This section seeks the strain along [111] under uniaxial stress for which PbTe (rock salt) attains a band gap of 0.724 eV, allowing a deviation of 0.020 eV. The band gap is calculated with DD-RSH-CAM using VASP. Structural relaxation had been carried out beforehand with r2SCAN, and the resulting structures were used without further change. Runs were possible at 0, +1.2, +2.4 and +3.6 % only, and the discussion below is confined to these settings.

At 0 %, the initial calculation yields a value of 1.039 eV.

With the initial run placed at the end of the range and its result lying above the target, every remaining candidate setting lies on a single side. Of these, +2.4 % is taken next, and it gives 0.839 eV.

The straight line defined by the last two results crosses the target at roughly +3.8 %. The run at +3.6 %, the nearest setting, gives 0.730 eV.

With this result, the target of 0.724 eV is met within the tolerance, and the search concludes after three runs.